### The volume per atom of AlGaIn2O6 (Cm) as the biaxial strain in the (001) plane is varied

The task is to find the biaxial strain in the (001) plane at which AlGaIn2O6 (Cm) has a volume per atom of 12.797 Å³, to within 0.030 Å³, using calculations with MACE-MPA-0 in MACE. Only 0, +1, +2 and +3 % are available as settings for the runs, and any answer must be chosen from among them.

At 0 %, where we start, the calculation gives 12.258 Å³. Our current result is too low, and we know that stretching a crystal usually gives it more volume. This tells us which side of the range to search, and the next run, with +1 %, gives 12.443 Å³. The linear estimate based on the last two runs is about +2.9 %. Since +3 % is the nearest setting we have, we run there and find 12.803 Å³. This meets the target of 12.797 Å³ within the tolerance, and the search is complete.